Using PBEsol in VASP, I searched for the biaxial strain in the (11-20) plane at which CoO (R-3m) has an in-plane stress of -3.3 GPa, within 0.8 GPa. As for the grid, it covers -2, -1, +1 and +2 % and nothing in between, since no other settings could be run.

A first run at -2 % yields -7.3 GPa.

Here the physics helps: more stretching needs more tensile stress. With the current value too low, the search moves to +1 %, giving 3.9 GPa.

The last two results, joined by a straight line, hit the target at roughly -0.9 %. So next is -1 %, giving -3.8 GPa.

With that, the target is met within tolerance and no further runs are needed.